# Locating the biaxial strain in the (001) plane that yields a desired minimum direct gap for TiBrN (Pmmn)

We determine the biaxial strain in the (001) plane at which TiBrN (Pmmn) attains a minimum direct gap of 0.656 eV to within 0.007 eV, using PBE+D3(BJ) in VASP. No setting other than -1.5, -0.75, 0, +0.75 and +1.5 % can be sampled.

A first calculation at 0 % returns 0.583 eV. Too low, but a single point leaves the direction open, so a second run follows at -0.75 %. It yields 0.619 eV. Linear estimation from the two latest runs gives about -1.52 %. The nearest available setting is -1.5 %, which returns 0.660 eV. The result is close enough to the target of 0.656 eV, so no further runs are needed.

The complete sequence of runs is given in the table below.

```
strain (%)  minimum direct gap (eV)
0                             0.583
-0.75                         0.619
-1.5                          0.660
```